**The pressure of Ru (hcp) as a function of uniaxial strain along x**

The aim was to find the uniaxial strain along x at which the pressure of Ru (hcp) came to 2.9 GPa, within 0.6 GPa. The runs used PBE in the unnamed plane-wave code. Only a fixed set of settings was available for the simulations: -3, -2.5, -2, -1.5, -1, -0.5, +0.5, +1, +1.5, +2, +2.5 and +3 %.

Starting at +3 %, the calculation returned −8.1 GPa.

With the current value too low, the search drew on a basic fact: stretching a crystal lowers the pressure in it. Following it, the next run was made at +0.5 % and gave −1.5 GPa.

Fitting a straight line to the last two runs gave an estimate of about −1.17 %. The closest available setting was −1 %, and it yielded 3.2 GPa.

With that, the target of 2.9 GPa was met, and the search stopped.

Each run mentioned above is listed here in the order in which it was done.

| strain (%) | pressure (GPa) |
|---|---|
| 3 | −8.1 |
| 0.5 | −1.5 |
| −1 | 3.2 |